The question here is at which biaxial strain in the (001) plane the density of Rh (fcc) reaches 12.328 g/cm³, within 0.020 g/cm³. We'll answer it with r2SCAN calculations in the unnamed code. Keep in mind that the choices are -1.5, -0.75, 0, +0.75 and +1.5 %. We can't do a run at any other setting.

The first run, at 0 %, gives 12.444 g/cm³.

We know that stretching a crystal usually lowers its density. With the current value too high, the sensible next step is +0.75 %, and that gives 12.342 g/cm³. That lands inside the tolerance around the target of 12.328 g/cm³, so we stop.